We search 11 crystals of space group Pnma for a mean nearest-neighbour distance of 1.9414 Å, within 0.0400 Å. The calculations use MACE-MPA-0+D3(BJ) in MACE. One candidate is done at a time.

Known beforehand: the mean atomic mass of every candidate.

```
candidate  mean atomic mass (u)
Sb2Te3                    125.3
YTa3O9                     59.7
BaBr2                      99.0
Sb2S3                      67.9
SrSnO3                     50.9
MgGeO3                     29.0
Sb2Se3                     96.1
LaInO3                     60.3
TeO3                       43.9
YCrO3                      37.8
LuTa3O9                    66.3
```

For crystals of space group Pnma, a higher mean atomic mass mostly goes with a larger mean nearest-neighbour distance. We use this to pick the next candidate.

1. Sb2S3 is calculated first. It gives 2.5420 Å.
2. The result is above the target. So the next pick is MgGeO3, with a lower mean atomic mass of 29.0 u. It gives 1.9303 Å.

The result is within the tolerance. The search ends with this crystal.